Calculations with CHGNet 0.3.0 in the chgnet package are used to find the biaxial strain in the (0001) plane for which SnSiO4 (P312) attains a strain normal to the plane of −2.056 %, to within 0.200 %. The settings considered here are restricted to -3, -1.5, +1.5 and +3 %.

The first run, at +1.5 %, yields −0.976 %. It is known that a crystal that is stretched in a plane usually gets thinner across it. With the current value too high, the calculation was therefore repeated at +3 %, which yielded −1.936 %. This lies within the tolerance, and the search was concluded after two runs.